## Finding a suitable minimum direct gap among crystals of space group P6_3/mmc

Here the question is which of 9 crystals of space group P6_3/mmc reaches a minimum direct gap of 4.979 eV, within 0.070 eV. The candidates are calculated with r2SCAN+rVV10 in VASP 6.6.1, one at a time. Each candidate's volume per atom has been calculated before, and the values are summarised below.

```
candidate  volume per atom (Å³)
Na2Te                    26.923
YN                       17.058
WSe2                     20.670
MoS2                     18.050
InTe                     36.080
Na3As                    24.216
KMgBO3                   10.841
ScN                      13.425
Li3P                     14.464
```

Earlier results for crystals of space group P6_3/mmc show that those with a larger volume per atom mostly have a smaller minimum direct gap, and this guides the choice of candidates.

The search starts with InTe, which gives 0.791 eV. That is too low, so the next candidate should have a smaller volume per atom: KMgBO3, at 10.841 Å³. It gives 4.991 eV. Since the result lies within the tolerance of the target, this is the crystal we were searching for.